Among 9 crystals of two elements, which one has a bulk modulus of 71.3 GPa, within 6.0 GPa? Calculations with CHGNet 0.3.0 in the chgnet package check one candidate at a time.

The mean nearest-neighbour distance of every candidate is known from earlier calculations. Here they are.

| candidate | mean nearest-neighbour distance (Å) |
|---|---|
| LaAs (rock salt) | 3.071 |
| ZrN (rock salt) | 2.307 |
| CoSi2 (fluorite) | 2.322 |
| CdPd (WC type) | 2.830 |
| VRu (CsCl type) | 2.609 |
| YBi (rock salt) | 3.174 |
| LuIn3 (Cu3Au type) | 3.259 |
| NaH (rock salt) | 2.413 |
| La2O3 (P-3m1) | 2.440 |

Among crystals of two elements, earlier results link mean nearest-neighbour distance and bulk modulus. A larger mean nearest-neighbour distance mostly means a lower bulk modulus. We pick candidates on that basis. First candidate: LuIn3. Result: 57.6 GPa. Too low. Next is YBi, whose mean nearest-neighbour distance is smaller (3.174 Å). The result is 46.9 GPa. YBi went the wrong way, against the rule of thumb. The mean nearest-neighbour distance alone does not decide the result. We continue. To bring the value up, the next candidate needed a smaller mean nearest-neighbour distance, so I took CdPd (2.830 Å), which gave 106.1 GPa. A straight line through the last two results puts the target at a mean nearest-neighbour distance of about 3.032 Å. Of those left, LaAs comes nearest, with 3.071 Å. It gives 73.2 GPa. The result meets 71.3 GPa. This is the crystal we sought, found after four runs.